Calculations with r2SCAN in the unnamed plane-wave code were run one candidate at a time to find which of 12 films that contain zirconium gives a density of states near the Fermi level of 0.23 states/eV per atom within 0.04 states/eV per atom.

The table below records the mean nearest-neighbour distance of each candidate, as obtained in earlier calculations.

```json
[
  {"candidate": "Zr6ZnSb2(10-10)", "crystal structure": "P-62m", "film": "19.8 Å", "mean nearest-neighbour distance (Å)": 2.85},
  {"candidate": "ZrSi(001)", "crystal structure": "Pnma", "film": "10.6 Å", "mean nearest-neighbour distance (Å)": 2.57},
  {"candidate": "Zr2Cu(001)", "crystal structure": "I4/mmm", "film": "16.6 Å", "mean nearest-neighbour distance (Å)": 2.83},
  {"candidate": "ZrTi2O(100)", "crystal structure": "Cmmm", "film": "11.7 Å", "mean nearest-neighbour distance (Å)": 2.14},
  {"candidate": "ZrHfAg(001)", "crystal structure": "–", "film": "12 Å, Hf at the surface", "mean nearest-neighbour distance (Å)": 2.98},
  {"candidate": "ZrTiSi3Ge(100)", "crystal structure": "C2", "film": "6.6 Å", "mean nearest-neighbour distance (Å)": 2.53},
  {"candidate": "ZrO(10-11)", "crystal structure": "P-62m", "film": "10.4 Å", "mean nearest-neighbour distance (Å)": 2.13},
  {"candidate": "ZrNbN2(11-20)", "crystal structure": "P-6m2", "film": "9.2 Å", "mean nearest-neighbour distance (Å)": 2.14},
  {"candidate": "Zr3Hf4TiSi8(001)", "crystal structure": "–", "film": "12 Å, Ti at the surface", "mean nearest-neighbour distance (Å)": 2.54},
  {"candidate": "ZrTi7N4(010)", "crystal structure": "Amm2", "film": "7.0 Å", "mean nearest-neighbour distance (Å)": 2.04},
  {"candidate": "ZrTi2N2O(110)", "crystal structure": "I4mm", "film": "10.9 Å", "mean nearest-neighbour distance (Å)": 2.10},
  {"candidate": "ZrB2(10-11)", "crystal structure": "P6/mmm", "film": "12.9 Å", "mean nearest-neighbour distance (Å)": 2.03}
]
```

Among films that contain zirconium, earlier data showed mean nearest-neighbour distance and density of states near the Fermi level mostly rising together: a larger mean nearest-neighbour distance usually meant a higher density of states near the Fermi level. Candidates were picked accordingly. Zr3Hf4TiSi8(001) was calculated first. Its density of states near the Fermi level came out at 0.55 states/eV per atom. The value was above the target. ZrTi2O(100) followed, with a smaller mean nearest-neighbour distance of 2.14 Å, and yielded 0.84 states/eV per atom. Against expectation from the mean nearest-neighbour distance, the result for ZrTi2O(100) moved away from the target. The search was continued. To bring the value down, a smaller mean nearest-neighbour distance was needed. ZrB2(10-11), at 2.03 Å, was calculated and returned 0.20 states/eV per atom. This crystal matched the requirement, and the search ended after three runs.